Locating a desired value of density among crystals of three elements

Among 11 crystals of three elements, a crystal with a density of 4.87 g/cm³, within 0.20 g/cm³, was sought by calculating the density of one candidate after another with OFR2 in VASP 6.6.1.

The candidates are listed below together with their known mean atomic masses.

```
candidate   structure  mean atomic mass (u)
Zn2HgSe3   I2_12_12_1                    95
Hf2Al3Ni         R-3m                    83
In4BiSb3         I4mm                   129
BaNiIr2           R3m                   145
InAgSe2         I-42d                    95
MgZr2Ti        P4/mmm                    64
Al4SbAs3        Pm-3m                    57
B2PN           Pmn2_1                    17
Mo3PC2            R32                    57
Zn3SnO          Pm-3m                    66
CoPtO2           R-3m                    72
```

In earlier results for crystals of three elements, the mean atomic mass and the density mostly rise together, and this relation guided which candidate came next.

A calculation for Zn2HgSe3, the first candidate, yields 7.17 g/cm³. The value being too high, the search turns to MgZr2Ti, which has a lower mean atomic mass (64 u). Its calculated value is 5.00 g/cm³. This crystal is therefore the one that was sought, and the search ended there.